# Finding the thickness of a film with (11-20) faces that gives Zn2SeS (P3m1) a chosen band gap

At which thickness of a film with (11-20) faces does the band gap of Zn2SeS (P3m1) come to 2.358 eV, within 0.020 eV? We answer this with LDA calculations in VASP 6.6.1. We can run the calculation at 3.8, 5.8, 7.7 and 9.6 Å, and at no other setting.

We start at 3.8 Å. The result is 2.775 eV.

An extreme setting was tried first. The value there is too high. Only one direction is left open. Setting 5.8 Å is run next. It yields 2.398 eV.

The direction was right, the step too short. We go on to 9.6 Å. The value is 2.197 eV.

The results at 5.8 Å and 9.6 Å bracket the target. We try 7.7 Å, which lies in between. The value is 2.349 eV.

This is within the tolerance. The search ends.